### The effective hole mass of crystals that contain indium and the selection of a candidate

This section seeks, among 9 crystals that contain indium, one whose effective hole mass is 0.24 mₑ within 0.04 mₑ. Each candidate is calculated in turn with PBEsol in Quantum ESPRESSO 7.5. Listed in the following table is the minimum direct gap of each candidate, as obtained in earlier calculations.

```
candidate          minimum direct gap (eV)
CrIn2O6 (P-31m)                       0.65
Ga3InP4 (P3m1)                        0.82
InBr (Cmcm)                           0.95
Al3In2P5 (R3m)                        1.50
In2Ge2O7 (Fd-3m)                      1.42
InAlN2 (C2)                           0.98
LaInO3 (Pnma)                         2.88
MgGaInO4 (Imma)                       2.22
Al3GaInAs5 (Imm2)                     0.88
```

Among crystals that contain indium, a larger minimum direct gap has mostly gone with a larger effective hole mass in earlier results, and the choice of candidates follows this. With MgGaInO4 as the first candidate, the result is 1.34 mₑ. Since the value is too high, a crystal with a smaller minimum direct gap is chosen next. This is Ga3InP4, with 0.82 eV, and it gives 0.26 mₑ. With this result inside the tolerance, the search among crystals ends after two runs.